# Selecting from crystals of space group Cmmm on the basis of band gap

Among 13 crystals of space group Cmmm, the aim is to find one with a band gap of 5.34 eV, within 0.30 eV, by calculating the band gap with HSE06 in VASP 6.6.1 for one candidate after another. The crystal structures had been relaxed with PBEsol before these calculations.

The following table gives the known mean atomic mass of each candidate.

```
candidate,mean atomic mass (u)
MgCdF4,35.5
MnNiF4,31.6
Zr3HfO8,48.3
Mg3ZnO4,25.3
Te,127.6
La3Al2RuO9,47.7
KAl2TlF8,37.5
Li3BiSe4,68.2
Mg5ZnO6,23.6
CrMo,74.0
Si3GeO8,23.7
CaPt3O6,72.1
YTaO4,55.6
```

Since earlier results for crystals of space group Cmmm show a higher mean atomic mass mostly going with a smaller band gap, the candidates are chosen accordingly. For CaPt3O6, the first candidate, the result is 1.13 eV. That is too low, so a crystal with a lower mean atomic mass comes next: Mg3ZnO4, whose mean atomic mass is 25.3 u. It gives 5.22 eV. The crystal thus meets the target within the tolerance, and the search ended.